Which of 11 silicon vacancies in crystals that contain carbon has a defect formation energy of 4.66 eV, within 0.20 eV? To answer this, the defect formation energy is calculated for one candidate at a time with PET-OMat-S in UPET 0.3.1. Previous calculations give the maximum shift of a host atom for each of the candidates. These values are set out in the table that follows.

| candidate | crystal structure | defect | max. shift of a host atom (Å) |
|---|---|---|---|
| NbSi3C4 | R3m | Si vacancy (site 1 of 3), cell of 31 atoms | 0.256 |
| Ta3NbSi4C8 | I-4m2 | Si vacancy, cell of 31 atoms | 0.267 |
| Ta2Si3C5 | R3m | Si vacancy (site 1 of 3), cell of 39 atoms | 0.257 |
| Si4SnC5 | R3m | Si vacancy (site 2 of 4), cell of 39 atoms | 0.217 |
| Si13C3 | Pm | Si vacancy (site 4 of 13), cell of 31 atoms | 0.454 |
| NbSiC2 | P3m1 | Si vacancy (site 2 of 2), cell of 31 atoms | 0.322 |
| Si5Ge2C3 | Imm2 | Si vacancy (site 2 of 3), cell of 29 atoms | 1.974 |
| Si5GeC4 | Cm | Si vacancy (site 3 of 5), cell of 29 atoms | 0.383 |
| Si7C | P-43m | Si vacancy (next to 4 Si), cell of 31 atoms | 0.465 |
| ZrSiC2 | Pmc2_1 | Si vacancy, cell of 31 atoms | 1.214 |
| Si8GeC3 | Cm | Si vacancy (site 4 of 8), cell of 35 atoms | 1.922 |

Among silicon vacancies in crystals that contain carbon, a larger maximum shift of a host atom has mostly gone with a lower defect formation energy in earlier results, and the choice of candidates is guided by this. First, the Si vacancy in Si7C is calculated, giving a defect formation energy of 2.04 eV. This is too low, so the next candidate has a smaller maximum shift of a host atom: the Si vacancy in Si4SnC5, with 0.217 Å. It gives 6.75 eV. Joining the last two results by a straight line gives a maximum shift of a host atom of about 0.327 Å for the target. The Si vacancy in NbSiC2, with 0.322 Å, is the closest of those remaining and gives 5.40 eV. The result is above the target, which points to a crystal with a larger maximum shift of a host atom. The Si vacancy in Si13C3, whose maximum shift of a host atom is 0.454 Å, gives 1.45 eV. A straight line through the last two results puts the target at a maximum shift of a host atom of about 0.347 Å. Of the candidates left, the Si vacancy in Si5GeC4 comes closest (0.383 Å), and it gives 4.55 eV. This is the crystal sought, as its value is close enough to 4.66 eV.